This entry tracks a search for the biaxial strain in the (10-10) plane that brings the mean nearest-neighbour distance of Sn2SeS (R-3m) to 2.940 Å, within 0.002 Å, using PBE calculations in VASP 6.6.1. Bear in mind that we can only look at -3, -2, -1 and 0 %, since those are the settings for which runs can be done here.

Starting from -2 %, the first result is 2.927 Å. The value so far is too low. Since stretching a crystal usually moves its atoms apart, the next setting to try is -1 %, which gives 2.941 Å. The run at -1 % gives 2.941 Å, which lies within tolerance of the target, so the search stops after two runs. To hit 2.940 Å exactly, interpolation between the runs suggests a setting of about -1.07 %.